A target mean nearest-neighbour distance of 2.422 Å for BeTe (wurtzite), within 0.003 Å, is approached by varying the thickness of a film with (11-20) faces, with each run computed using PBE in GPAW. Calculations were restricted to 4, 8, 12 and 16 Å.

An initial run at 4 Å yields 2.360 Å.

The value from the first run at an extreme setting was found to be too low, which left settings on one side only. 8 Å was taken next and gave 2.392 Å.

The previous step brought the value closer to the target without reaching it. Continuing to 12 Å gives 2.410 Å.

Since the target has not yet been reached, the setting is moved further in the same direction to 16 Å, where 2.420 Å is obtained.

The result falls within the tolerance, and the search was terminated at this point.